The aim is to determine the strain along [100] under uniaxial stress at which the maximum zone-centre phonon frequency without LO shift of ZnBeS2 (P-4m2) reaches 583 cm⁻¹ to within 1 cm⁻¹. The question is addressed through calculations with PBEsol in VASP. Runs were possible at -3.6, -2.4, -1.2 and 0 % only, and the discussion below is confined to these settings.

At 0 %, the initial calculation yields a value of 566 cm⁻¹. With the initial run placed at the end of the range and its result lying below the target, every remaining candidate setting lies on a single side. Of these, -1.2 % is taken next, and it gives 572 cm⁻¹. From the last two runs, a linear estimate gives about -3.4 %. Of the available settings, -3.6 % lies closest, and it yields 584 cm⁻¹. The result agrees with the target of 583 cm⁻¹ to within the tolerance, so no further runs are required.

The table that follows records each run in turn, from the first to the last.

\begin{tabular}{lr}
\hline
strain (\%) & max. phonon at Γ, no LO shift (cm⁻¹) \\
\hline
0 & 566 \\
-1.2 & 572 \\
-3.6 & 584 \\
\hline
\end{tabular}